For ZnSnS2 (P-6m2), find the pressure at which the density comes to 3.82 g/cm³ within 0.01 g/cm³. Each run is a calculation with optB88-vdW in SIESTA. At settings other than 0, 0.5, 1 and 1.5 GPa, no runs are possible.

Starting at 0 GPa, the result is 3.74 g/cm³.

Here the value is too low. It is known that pressure raises the density, so 0.5 GPa is chosen next. The run gives 3.82 g/cm³. Here the result meets the target of 3.82 g/cm³ within the tolerance, and the search is finished.